Among 12 films with (100) faces that contain arsenic, one with an ionisation energy of 5.12 eV ± 0.07 eV is sought. Each candidate is calculated in turn, using PBEsol in Quantum ESPRESSO 7.5.

For each candidate, the band gap is already available from earlier calculations. Values are listed below.

| candidate | crystal structure | film | band gap (eV) |
|---|---|---|---|
| HfCdAs2O8(100) | I-4m2 | 3.4 Å | 2.029 |
| Al5As4P(100) | I-4 | 13.4 Å | 0.342 |
| Al2Ga3Sb4As(100) | Imm2 | 4.3 Å | 0.772 |
| BAsO4(100) | I-4 | 4.5 Å | 2.708 |
| AlInAs2(100) | Pmn2_1 | 6.2 Å | 0.584 |
| AlGa4As5(100) | I-4 | 13.5 Å | 0.809 |
| AlGa2AsP2(100) | I-4m2 | 7.8 Å | 1.028 |
| Al2Ga3As2P3(100) | Imm2 | 3.9 Å | 1.753 |
| Zr4As4C(100) | I4/mmm | 4.6 Å | 0.570 |
| Al2Ga3As5(100) | I-4m2 | 8.0 Å | 0.953 |
| Al2GaAs2P(100) | Imm2 | 5.9 Å | 0.217 |
| In3AsPN(100) | Imm2 | 4.0 Å | 0.370 |

Guide for the choice: in earlier results on films with (100) faces that contain arsenic, those with a larger band gap mostly had a higher ionisation energy. The first candidate is BAsO4(100), with an ionisation energy of 6.46 eV. Too high. Next is Al2Ga3As5(100), with the smaller band gap of 0.953 eV, giving 5.13 eV. Al2Ga3As5(100) meets the target of 5.12 eV with 5.13 eV, after two runs.